Question: which of 11 crystals that contain strontium reaches a shear modulus of 100.3 GPa, within 3.0 GPa? I answer it one calculation at a time, with MACE-MPA-0 in MACE. From previous calculations, the candidates have the following formation energies:

| candidate | structure | formation energy (eV/atom) |
|---|---|---|
| Sr2Hf3PbO9 | P4/mmm | −3.25 |
| Sr2TiMoS6 | I4/m | −1.26 |
| SrCuSeO | Cmcm | −1.33 |
| Sr4ScNbS8 | C2/m | −1.70 |
| SrMgTe2 | P4/mmm | −1.19 |
| Sr2TiGeO6 | Fm-3m | −2.86 |
| Sr4TiSnO8 | C2/m | −2.86 |
| SrHfS3 | cubic perovskite | −1.69 |
| BaSr2Nb3O9 | P-3m1 | −2.91 |
| Sr2HfTiO6 | P4/mmm | −3.39 |
| SrZrAl2O6 | P-3m1 | −3.05 |

I rely on a trend seen in earlier results for crystals that contain strontium: a higher formation energy usually means a lower shear modulus.

SrHfS3 comes first. It gives 37.5 GPa.

Too low a result was obtained, and the next candidate, Sr2HfTiO6, was picked for its lower formation energy of −3.39 eV/atom. Its result is 101.2 GPa.

So this is the one, and I stop here.